Among 12 crystals of space group P6_222, one with a formation energy of -1.6313 eV/atom, within 0.0500 eV/atom, is sought. Candidates are calculated one at a time with SevenNet-0 in SevenNet 0.13.0.

The following values of mean nearest-neighbour distance for the candidates come from earlier calculations.

```
candidate  mean nearest-neighbour distance (Å)
WAs2                                    2.7326
Al2W                                    2.6507
GeO2                                    1.7476
SnO2                                    1.9452
TaGe2                                   2.6827
TaSi2                                   2.5846
MoSi2                                   2.5436
NbSi2                                   2.5902
WGe2                                    2.6691
CrSi2                                   2.4716
WSi2                                    2.5744
VSi2                                    2.4966
```

The choice rests on earlier results for crystals of space group P6_222, in which a larger mean nearest-neighbour distance mostly comes with a higher formation energy.

1. The first candidate is CrSi2, and its formation energy comes out as -0.4097 eV/atom.
2. Too high, so the search moves to a smaller mean nearest-neighbour distance. GeO2, at 1.7476 Å, gives -1.6116 eV/atom.

The answer is GeO2, with -1.6116 eV/atom, after two runs.